Which of the crystals that contain germanium reaches the wanted elastic constant C13

The question here is which of 14 crystals that contain germanium has an elastic constant C13 of 71.97 GPa, within 2.00 GPa. The elastic constant C13 is calculated for one candidate at a time with PBEsol in SIESTA.

Each candidate's mean nearest-neighbour distance has been calculated before, and the table below summarizes these results.

| candidate | structure | mean nearest-neighbour distance (Å) |
|---|---|---|
| CuGePF | P4/mmm | 2.237 |
| Si2Ge3Sn3 | P3m1 | 2.547 |
| CdGeN2 | R-3m | 1.884 |
| WGe | WC type | 2.573 |
| Li2AlGaGe2 | R3m | 2.584 |
| MgGeP2 | I-42d | 2.400 |
| GeS2 | I-42d | 2.261 |
| Si3Ge | R3m | 2.372 |
| MgGeBi2 | I-42d | 2.794 |
| MgGeN2 | P3m1 | 1.892 |
| Ca6SiGeO2 | P4/mmm | 2.529 |
| SrLi2GeS4 | I-42m | 2.399 |
| Ge2SeS | P4/mmm | 2.758 |
| NaGe2 | CdI2 type | 2.700 |

For crystals that contain germanium, a larger mean nearest-neighbour distance has mostly been found together with a lower elastic constant C13 in earlier results. The search uses this to decide which candidate to calculate next.

The search starts with Ca6SiGeO2, and the calculation gives 26.13 GPa. The result falls short of the target, so the search moves to GeS2, whose mean nearest-neighbour distance of 2.261 Å is smaller. It gives 25.09 GPa. The result for GeS2 moved away from the target, against the rule of thumb, which shows that mean nearest-neighbour distance is not all that matters. The search continues. Since the result lies below the target, a crystal with a smaller mean nearest-neighbour distance is taken next: MgGeN2, at 1.892 Å, which gives 60.57 GPa. This is too low, so the next candidate should have a smaller mean nearest-neighbour distance. The choice is CdGeN2, whose mean nearest-neighbour distance is 1.884 Å, and it gives 71.60 GPa. Since the result lies within the tolerance around the target of 71.97 GPa, this crystal is the one sought, and the search is complete.